Among 15 crystals that contain indium, the question is which has an elastic constant C33 of 105.16 GPa, within 6.00 GPa. To answer it, candidates are calculated in turn with SevenNet-l3i5 in SevenNet 0.13.0. The table below lists the formation energy of each candidate, taken from earlier calculations.

```
candidate            formation energy (eV/atom)
AlInFe2Co4 (P4/nmm)                     -0.2017
GaIn4As5 (R3m)                          -0.2426
AlGaInAs3 (P3m1)                        -0.3396
Ga2In2SbAs3 (R3m)                       -0.2082
InCuC2O6 (R-3)                          -1.2346
TaIn6Mo (P4/mmm)                         0.3063
CuInS2 (P6_3/mmc)                       -0.3855
In2CdGeO6 (P-6m2)                       -1.3057
Al3InO6 (R-3)                           -2.5355
Ba2NbInO6 (P4/mmm)                      -2.5008
MgGaInS4 (R3m)                          -0.7582
In2SbP (P-4m2)                          -0.1580
ScGaIn2O6 (R3)                          -2.0881
ScAl2InO6 (R3)                          -2.6917
GaInSbP (R3m)                           -0.1114
```

Within crystals that contain indium, the elastic constant C33 has mostly been lower where the formation energy is higher, according to earlier results. This rule, limited to crystals that contain indium, steers the choice of candidates.

For In2SbP, the first candidate, the calculated elastic constant C33 is 69.13 GPa.

That is too low, so the next candidate has a lower formation energy: MgGaInS4, with -0.7582 eV/atom. It gives 97.15 GPa.

The last two points, on a straight line, reach the target at a formation energy near -0.9298 eV/atom. The nearest candidate still untried is InCuC2O6 (-1.2346 eV/atom), which gives 101.08 GPa.

With this result the search is complete, and this is the crystal that was looked for.